# Search over strain along [0001] under uniaxial stress for a target minimum direct gap of ZnSe (wurtzite)

The aim was to find the strain along [0001] under uniaxial stress at which the minimum direct gap of ZnSe (wurtzite) reached 1.26 eV, within 0.01 eV. This was answered with PBEsol calculations in Quantum ESPRESSO 7.5. Only the settings -0.5, 0, +0.5 and +1 % were available for the runs.

The first run, at 0 %, gave 1.28 eV. Too high so far. One run alone could not show the direction, and a second was made at +1 %, with 1.23 eV.

A straight line through the last two runs reached the target at about +0.40 %. The nearest setting available, +0.5 %, gave 1.26 eV. Target met: 1.26 eV at +0.5 %, after three runs.